Adjusting the share of Se replaced by S to set the mean nearest-neighbour distance of MoTeSe (single layer)

We sought the share of Se replaced by S at which MoTeSe (single layer) had a mean nearest-neighbour distance of 2.61 Å, within 0.01 Å, and answered the question with Stillinger-Weber in LAMMPS 22 Jul 2025. Only the settings 0, 33.3, 66.7 and 100 % were open to calculation.

The value obtained in the first run, at 100 %, was 2.53 Å. The opening run sat at the limit of the available settings and fell short of the target. With every remaining setting lying on one side, 66.7 % followed and gave 2.54 Å. The previous step had fallen short of the target while going in the right direction, so 0 % was taken next. It gave 2.61 Å. This lay within the tolerance of the target, and the search ended there after three runs.